The question here is at which strain along [001] under uniaxial stress the mean nearest-neighbour distance of Sn3Te2Se (I4/mmm) reaches 3.0862 Å, within 0.0009 Å. Calculations with PET-MAD-S 1.6 in UPET answer it. Since the calculations can only be done at 0, +0.5, +1 and +1.5 %, the question really comes down to which of these settings gets closest.

The first run, at +0.5 %, gives 3.0806 Å. The current result is too low, and stretching a crystal usually moves its atoms apart. Putting those two together, the next setting to try was +1.5 %. It gave 3.0925 Å. Drawing a straight line through the last two results puts the target at roughly +0.97 %. The closest setting I could use is +1 %, and it gives 3.0866 Å. Since this is within the tolerance, the search is finished, with three runs in total.

So you can follow the steps, I have put all the runs in a table in the order they were made.

| strain (%) | mean nearest-neighbour distance (Å) |
|---|---|
| 0.5 | 3.0806 |
| 1.5 | 3.0925 |
| 1 | 3.0866 |